**Screening crystals of space group P-3m1 for a target minimum direct gap**

To find a crystal among 10 crystals of space group P-3m1 whose minimum direct gap equals 2.704 eV within 0.100 eV, we calculated the minimum direct gap candidate by candidate using HSE06 in the unnamed plane-wave code. The geometries underlying these results were relaxed with PBE in a preceding step.

For all candidates, the mean atomic mass is available in advance and is summarized below.

| candidate | mean atomic mass (u) |
|---|---|
| Pb3Te2S | 151 |
| Mg2PbSe2S | 74 |
| BaSr2Sn3O9 | 54 |
| Zr2HfO6 | 51 |
| Cs2RbPb3I9 | 141 |
| AlGaCu2O4 | 36 |
| Cs2LiPb3I9 | 136 |
| ScAlCu2O4 | 33 |
| Rb2PtF6 | 53 |
| AlInCu2O4 | 42 |

For crystals of space group P-3m1, a higher mean atomic mass has mostly been found alongside a smaller minimum direct gap in earlier results, which informed the order in which candidates were examined.

We began with Cs2RbPb3I9, for which the calculation yields 1.964 eV. The value falls short of the target, and we therefore selected Cs2LiPb3I9, whose mean atomic mass of 136 u is lower. Its calculation gives 2.013 eV. As the value lies below the target, the search continued with Mg2PbSe2S, which has a lower mean atomic mass of 74 u and gives 2.200 eV. This is below the target, so we turned to a crystal with a lower mean atomic mass, namely BaSr2Sn3O9 (54 u), which gives 2.699 eV. This candidate is accordingly the crystal in question, which brought the search to an end.